Among 9 crystals that contain oxygen, we look for one whose elastic constant C11 comes to 130.2 GPa within 6.0 GPa, calculating the elastic constant C11 with MACE-MPA-0 in MACE 0.3.16 for one candidate after another. The formation energy of each candidate is already known from earlier calculations and is listed in the following table.

| candidate | formation energy (eV/atom) |
|---|---|
| BaNb2O6 (P-31m) | -2.930 |
| BaRu2PbO6 (P4/mmm) | -1.462 |
| CaNbAsO6 (P312) | -2.376 |
| ScAl3O6 (R3) | -3.251 |
| LaScAl2O6 (P4/mmm) | -3.226 |
| AlInO3 (R3) | -2.315 |
| ZnAg2SnO4 (P-3m1) | -0.885 |
| MgZnO2 (R3m) | -2.162 |
| CaPbSb4O12 (P-31m) | -1.852 |

Earlier results for crystals that contain oxygen show that those with a higher formation energy mostly have a lower elastic constant C11. This guides the choice among the candidates.

A first calculation, for CaNbAsO6, gives 227.8 GPa. The value is above the target, and the next candidate is therefore CaPbSb4O12, whose formation energy of -1.852 eV/atom is higher. Its result is 220.8 GPa. This is too high, so a crystal with a higher formation energy comes next: ZnAg2SnO4, whose formation energy is -0.885 eV/atom. It gives 130.2 GPa. The value lies within the tolerance, so this is the crystal the search was meant to find.